**Finding a wanted Young's modulus among crystals that contain aluminium**

Among 10 crystals that contain aluminium, we look for a Young's modulus of 84.36 GPa, with a tolerance of 4.00 GPa. The Young's modulus is calculated with MACE-MPA-0 in MACE 0.3.16, one crystal after another. The volume per atom of each candidate is known from previous calculations and is given in the table.

| candidate | volume per atom (Å³) |
|---|---|
| TiTaAl2 (Cmmm) | 16.33 |
| Al6CoNiRu (P3m1) | 15.71 |
| BeAlGaO4 (P2_1/m) | 11.12 |
| Al3AsN2 (Cmc2_1) | 13.75 |
| AlGa4As5 (Cm) | 23.58 |
| Al5Sb2As2P (C2) | 24.97 |
| Al2CoPt (P3m1) | 14.26 |
| NbAlC2 (R-3m) | 10.76 |
| Hf4AlGa3 (Pmmm) | 18.40 |
| LaTa2AlO8 (Cm) | 14.82 |

Among crystals that contain aluminium, a larger volume per atom has in earlier results mostly gone with a lower Young's modulus, and we use this to pick the next candidate.

1. The search begins with Al3AsN2. Its calculated Young's modulus is 153.07 GPa.
2. This is too high, so we go to a crystal with a larger volume per atom: Hf4AlGa3, whose volume per atom is 18.40 Å³. It gives 145.90 GPa.
3. We need a lower value, so we choose AlGa4As5 with its larger volume per atom of 23.58 Å³. It gives 87.01 GPa.

This is the crystal we were after, which ends the search after three runs.